Which of these 11 crystals of space group Pmm2 reaches an effective electron mass of 0.19 mₑ, to within 0.02 mₑ? Candidates were calculated one by one, r2SCAN in VASP 6.6.1.

The table lists the band gap for each candidate, from previous calculations.

| candidate | band gap (eV) |
|---|---|
| LiHf2AlO6 | 2.9 |
| MnCd3S4 | 1.6 |
| In3AsP2 | 0.7 |
| Mg2ZnCdHg2Te6 | 1.1 |
| Zn4SeS3 | 2.4 |
| MgCdHg2S4 | 1.0 |
| YAlIn2N4 | 0.7 |
| ZrHfGe2O6 | 1.7 |
| MgCdSnO3 | 0.8 |
| ZrHfSiSnO8 | 4.2 |
| MgCdHg2Se4 | 0.6 |

In crystals of space group Pmm2, the band gap and effective electron mass have mostly moved together in earlier results: a larger band gap, a larger effective electron mass. That is used to pick the next candidate. Starting with ZrHfSiSnO8, the effective electron mass comes out as 0.66 mₑ. The result is too high. MnCd3S4, whose band gap is 1.6 eV and so smaller, gives 0.21 mₑ. This crystal meets the target within the tolerance. Total: two runs.